How to set the biaxial strain in the (0001) plane so that Al2O3 (R3m) reaches a chosen volume per atom

To find the biaxial strain in the (0001) plane that brings the volume per atom of Al2O3 (R3m) to 9.15 Å³ (within 0.02 Å³), I ran a series of PBE calculations with VASP 6.6.1. The settings available are -3, -2, -1 and 0 %. No other values can be run.

At 0 % the result is 9.31 Å³. At this point the result is too high. The physics helps here: stretching a crystal usually gives it more volume. So −1 % is the sensible next step, and it returns 9.16 Å³. The result is within the tolerance around the target, which ends the search after two runs.